## Screening of crystals that contain sulfur by band gap

This section searches 10 crystals that contain sulfur for a band gap of 2.35 eV, with a tolerance of 0.08 eV. Each candidate is calculated in turn with HSE06@PBE using GPAW 26.7.0. Structural relaxation preceded these calculations and was performed with PBEsol.

Each candidate's mean atomic mass is known in advance and appears in the following table.

| candidate | structure | mean atomic mass (u) |
|---|---|---|
| Zn4Te2SeS | Amm2 | 78.5 |
| ZnPbSeS | R3m | 95.9 |
| MgGa2Se2S2 | C2 | 55.1 |
| RuSO | Pmn2_1 | 49.7 |
| BeHgS2 | P3m1 | 68.4 |
| Al2HgS4 | I-4 | 54.7 |
| Al2HgS4 | spinel | 54.7 |
| NaLiGa2S4 | I-4 | 37.2 |
| Zn3Cd3SeS5 | P3m1 | 64.4 |
| SiS2 | I-42d | 30.7 |

Within crystals that contain sulfur, earlier results link a higher mean atomic mass to a smaller value of band gap in most cases. The candidates are chosen accordingly. For BeHgS2, the first candidate, the calculation gives 1.81 eV. Because the result is too low, Al2HgS4 (I-4) is calculated next. Its mean atomic mass of 54.7 u is lower, and it yields 3.29 eV. A straight line through the last two results places the target at a mean atomic mass of about 63.4 u. Of the remaining candidates, Zn3Cd3SeS5 comes closest with 64.4 u, and it gives 2.22 eV. This result is too low, so the next candidate has a lower mean atomic mass: MgGa2Se2S2, with 55.1 u. It gives 3.24 eV. No untried candidate has a mean atomic mass between 55.1 u and 64.4 u, which is the range that the guiding rule and the results so far indicate for the wanted crystal. The search therefore stops at this point. Its closest result was the value of 2.22 eV for Zn3Cd3SeS5.